Selecting from crystals of space group P6_3mc a crystal with a wanted effective hole mass

Among 12 crystals of space group P6_3mc, we seek an effective hole mass of 0.659 mₑ, within 0.007 mₑ. Each trial is one LDA calculation in CP2K. From earlier calculations, the candidates have the following values of band gap.

| candidate | band gap (eV) |
|---|---|
| ZnS | 2.1 |
| RbSnAs | 0.3 |
| CaHgSO | 0.7 |
| MgS | 3.1 |
| GaSe | 0.8 |
| CaGaAsO | 1.6 |
| GaInSeS | 0.7 |
| CsSnAs | 0.4 |
| MgCd2S3 | 1.4 |
| GaInS2 | 0.9 |
| ZnSe | 1.2 |
| CdS | 0.9 |

Earlier results for crystals of space group P6_3mc show that a larger band gap mostly goes with a larger effective hole mass. This guides the choice. First, RbSnAs. Its effective hole mass comes out as 0.216 mₑ. Since the value is too low, MgS follows, its band gap being larger at 3.1 eV. It yields 0.662 mₑ. This is the one looked for. It agrees with 0.659 mₑ within the tolerance.